# Search over pressure for a chosen density of Pd (fcc)

At which pressure does the density of Pd (fcc) come to 12.41 g/cm³, within 0.02 g/cm³? The search answers this with PBEsol calculations in Quantum ESPRESSO 7.5. Calculations are available only at 0, 2, 4, 6 and 8 GPa.

The first run is at 0 GPa. It gives 12.08 g/cm³. A result that is too low calls for a change of setting. The change is chosen because pressure raises the density. 2 GPa is taken next. It yields 12.20 g/cm³. The last two runs define a straight line. It meets the target at about 5.5 GPa. The next run is at 6 GPa, the nearest available setting, and gives 12.42 g/cm³. The result matches the target of 12.41 g/cm³ within the tolerance. No further run is needed.